The aim of this part is to find the strain along [001] under uniaxial stress at which the volume per atom of ZrTiN2 (P2/m) reaches 10.638 Å³, to within 0.008 Å³, using PBEsol calculations in the unnamed code. Only the settings -1.2, 0, +1.2 and +2.4 % were available for the runs.

Starting at +2.4 %, the calculation returns 10.698 Å³. Physics gives a clear hint here: stretching a crystal usually gives it more volume. With the value too high, the next setting to try was 0 %, and it produced 10.584 Å³. From a linear estimate based on the last two runs, the target should be reached at about +1.1 %. Running at the nearest available setting, +1.2 %, gives 10.640 Å³. This meets the target of 10.638 Å³ within the tolerance, which brought the search to an end.